Using PET-MAD-S 1.6+D3(BJ) in UPET 0.3.1, we calculate the Young's modulus of 12 crystals that contain sulfur one by one until a value of 40 GPa, within 2 GPa, is found. We begin from the volume per atom of the candidates, taken from earlier calculations and given in the table that follows.

<table>
<tr><th>candidate</th><th>volume per atom (Å³)</th></tr>
<tr><td>Ba7SrZn4S12 (Pm)</td><td>25.91</td></tr>
<tr><td>In2Cu2SeS3 (C2)</td><td>21.62</td></tr>
<tr><td>HfS2 (CdI2 type)</td><td>22.36</td></tr>
<tr><td>Mg3HgSe2S2 (Pmm2)</td><td>24.89</td></tr>
<tr><td>HfGeSeS3 (P3m1)</td><td>21.76</td></tr>
<tr><td>CdHg4S5 (R3m)</td><td>25.56</td></tr>
<tr><td>Al8Te2Se3S3 (P3m1)</td><td>25.13</td></tr>
<tr><td>NbAg3S4 (P-43m)</td><td>27.18</td></tr>
<tr><td>GeSnSe2S2 (P3m1)</td><td>22.79</td></tr>
<tr><td>Cu2WSe2S2 (Cmm2)</td><td>22.66</td></tr>
<tr><td>AlPSe2S2 (P-4)</td><td>25.82</td></tr>
<tr><td>La6Ag2SiGeS14 (P3)</td><td>22.62</td></tr>
</table>

We know from earlier results that, within crystals that contain sulfur, a larger volume per atom usually comes with a lower Young's modulus, and we let this guide the choice.

The search opens with CdHg4S5, which gives 32 GPa. Too low. Following the rule of thumb, we move to a smaller volume per atom and calculate Al8Te2Se3S3 (25.13 Å³), which gives 41 GPa. This crystal therefore meets the target of 40 GPa within the tolerance, and the search ends after two runs.